# Adjusting the pressure until Al4GaInN6 (P3m1) has the wanted density

You want to know what pressure brings the density of Al4GaInN6 (P3m1) to 4.75 g/cm³, give or take 0.01 g/cm³. I find out with PBEsol in VASP. The available runs cover 0, 2.5, 5, 7.5 and 10 GPa, with nothing in between.

The first result, at 0 GPa, is 4.57 g/cm³. At this point the result is too low, and pressure raises the density. That points to 5 GPa, and the run there gives 4.69 g/cm³. Drawing a straight line through the last two results, I expect the target near 7.5 GPa. I run the nearest available setting, 7.5 GPa, and get 4.75 g/cm³. It falls within the tolerance, which ends the search after three runs.